The mean nearest-neighbour distance of MgCdS2 (P3m1) is to be brought to 2.461 Å, within 0.001 Å, by a suitable choice of strain along [0001] under uniaxial stress. The calculations use PBE+D3(BJ) in Quantum ESPRESSO. Only the settings -1.5, 0, +1.5 and +3 % are available for runs.

The first run, at -1.5 %, gives 2.457 Å. It is known that stretching a crystal usually moves its atoms apart. As the value obtained so far is too low, the search moves to +1.5 %, and the result there is 2.467 Å.

Drawing a straight line through the two latest points puts the target at roughly -0.3 %. At 0 %, the nearest available setting, the result is 2.461 Å. This is close enough to the target to fall within the tolerance, and the search finishes with three runs.

All runs from the preceding steps appear in the table below, kept in the order in which they were made.

| strain (%) | mean nearest-neighbour distance (Å) |
|---|---|
| -1.5 | 2.457 |
| 1.5 | 2.467 |
| 0 | 2.461 |